**Selecting from crystals that contain nitrogen by minimum direct gap**

Task: find which of 10 crystals that contain nitrogen had a minimum direct gap of 1.854 eV, within 0.090 eV. The minimum direct gap was calculated with r2SCAN in VASP 6.6.1, one candidate at a time. Before these runs, the structures had been relaxed using PBEsol. Candidates, with their mean atomic mass already known:

| candidate | structure | mean atomic mass (u) |
|---|---|---|
| ScAl4BN6 | P3m1 | 20.64 |
| ScAl3Ga2N6 | P3m1 | 29.12 |
| Sc2AsN | P3m1 | 44.71 |
| Ga5C3N | P6_3mc | 44.30 |
| YSc2InN4 | R-3m | 43.71 |
| Sc2Al2InN5 | I4/mmm | 32.87 |
| GaInN2 | I-42d | 53.14 |
| ScBN2 | R3m | 20.95 |
| Hf2SiN4 | Imma | 63.01 |
| YAl2GaN4 | P2/m | 33.58 |

The next candidate was chosen using earlier results for crystals that contain nitrogen, in which a higher mean atomic mass mostly came with a smaller minimum direct gap.

Run 1 was on ScAl4BN6. The minimum direct gap came to 2.772 eV.

Since the value was too high, the next candidate needed a higher mean atomic mass. YAl2GaN4, at 33.58 u, was run and gave 1.905 eV.

YAl2GaN4 met the target with 1.905 eV, after two runs.